**Looking through crystals that contain potassium for the target minimum direct gap**

We go through 11 crystals that contain potassium one at a time, computing the minimum direct gap with revTPSS in VASP, until one lands within 0.20 eV of 0.95 eV. Before these calculations, another method, PBEsol, relaxes the crystal structures. The mean atomic mass is already known for every candidate:

| candidate | mean atomic mass (u) |
|---|---|
| KCSN (Pbcm) | 24.29 |
| KPd2O3 (R-3m) | 49.99 |
| K2TaNbO6 (Pm) | 44.80 |
| KF (rock salt) | 29.05 |
| KSbF6 (P4_2/mcm) | 34.36 |
| CsKH2 (R-3m) | 43.51 |
| K2NaBiF6 (P4/mmm) | 42.42 |
| KBe2BO3F2 (R-3c) | 17.10 |
| KMgAs (P6_3mc) | 46.11 |
| KLaHf2O6 (Amm2) | 63.10 |
| K5CuSe3 (P-62m) | 55.11 |

For crystals that contain potassium, earlier results link a higher mean atomic mass to a smaller minimum direct gap in most cases. That guides which candidate comes next.

First candidate: KSbF6. Its minimum direct gap comes out at 5.43 eV. Above target, so a higher mean atomic mass is next: K5CuSe3 (55.11 u) gives 0.85 eV. That settles it. This crystal is the one sought, found after two runs.